The question is which of 12 films that contain fluorine has an ionisation energy of 11.2 eV, within 0.2 eV. The ionisation energy is calculated for one candidate at a time with HSE06@PBE in GPAW 26.7.0. All structures were relaxed with PBE before these calculations were carried out. Values of band gap known from earlier calculations are listed below for each candidate:

```
candidate	crystal structure	film	band gap (eV)
Na3HF2(001)	C2/m	19.0 Å	4.7
LuF3(10-10)	P-3m1	6.7 Å	9.5
LaOF(110)	half-Heusler	4.1 Å	5.5
KCaCO3F(11-20)	P-6m2	5.2 Å	5.5
Ca2NF(11-20)	R-3m	7.1 Å	1.8
Na2LiF3(10-10)	P-3m1	11.0 Å	7.2
CdF2(110)	fluorite	9.7 Å	4.8
K2PtF6(10-10)	P-3m1	10.2 Å	4.7
Cd3Cl2F4(111)	–	10 Å, Cl at the surface	4.1
Cs2HF(11-20)	R-3m	4.4 Å	3.2
Rb2K3F5(001)	–	14 Å, Rb at the surface	6.5
PbF2(001)	Pnma	11.7 Å	5.7
```

Earlier results for films that contain fluorine indicate that those with a larger band gap mostly have a higher ionisation energy, and the choice was guided by this.

For PbF2(001), taken as the first candidate, 7.6 eV is obtained.

As the result is below the target, Na2LiF3(10-10) was chosen next for its larger band gap (7.2 eV). This gives 8.5 eV.

This is too low, so a crystal with a larger band gap is taken next: LuF3(10-10), with a band gap of 9.5 eV. It gives 11.2 eV.

The search therefore stops here, since this is the crystal that was sought.